Among 9 crystals that contain titanium, which reaches a transverse speed of sound of 3.61 km/s to within 0.04 km/s? Calculations with UPET at the PET-OMat-S level, one crystal at a time, decide it.

Each candidate's mean nearest-neighbour distance, from earlier calculations:

| candidate | structure | mean nearest-neighbour distance (Å) |
|---|---|---|
| TiMoSi2 | R-3m | 2.51 |
| TiTaSi2 | Immm | 2.59 |
| Ti3MoN2 | Imm2 | 2.03 |
| TiTaSi2Ge2 | F222 | 2.59 |
| Ti3IrSi4 | Pm | 2.49 |
| TiTaAlW | P4mm | 2.77 |
| MgTi4CoO8 | F-43m | 2.00 |
| TiWGe | P-62m | 2.61 |
| HfTiCuSb3 | Pmm2 | 2.84 |

Earlier results show that, for crystals that contain titanium, the transverse speed of sound is mostly lower when the mean nearest-neighbour distance is larger. This guides which candidate comes next.

1. First up is TiWGe: 2.60 km/s.
2. Since the value is too low, we pick Ti3MoN2 with its smaller mean nearest-neighbour distance (2.03 Å) and obtain 3.60 km/s.

That is within tolerance. This crystal is the one looked for, and the search ends.